Here the search runs over 11 crystals of three elements, seeking an elastic constant C13 of 127 GPa within 4 GPa. We compute one candidate at a time, with rigid-ion Morse in LAMMPS.

We already have the volume per atom for each candidate from previous calculations:

| candidate | structure | volume per atom (Å³) |
|---|---|---|
| ZrTiO4 | R-3m | 10.52 |
| TiSiO4 | P-42_1m | 9.39 |
| Ca4ZnO5 | R-3m | 12.68 |
| MnSnO3 | R32 | 12.00 |
| MgSnO3 | R-3 | 11.45 |
| Zn5CoO6 | P3m1 | 11.68 |
| MgZn4O5 | I-4m2 | 11.75 |
| CrFe3O6 | R3 | 9.59 |
| LiAlO2 | P4_12_12 | 10.02 |
| Sc2ZnO4 | R3m | 12.39 |
| Mg3Al2O6 | R3m | 10.47 |

For crystals of three elements, previous results suggest that the elastic constant C13 is mostly lower where the volume per atom is larger. The choice is guided by this. The first candidate is Mg3Al2O6, with an elastic constant C13 of 114 GPa. That is too low, so next we take a crystal with a smaller volume per atom: LiAlO2, whose volume per atom is 10.02 Å³. It gives 125 GPa. That matches 127 GPa within the tolerance, so this crystal is the one sought, found after two runs.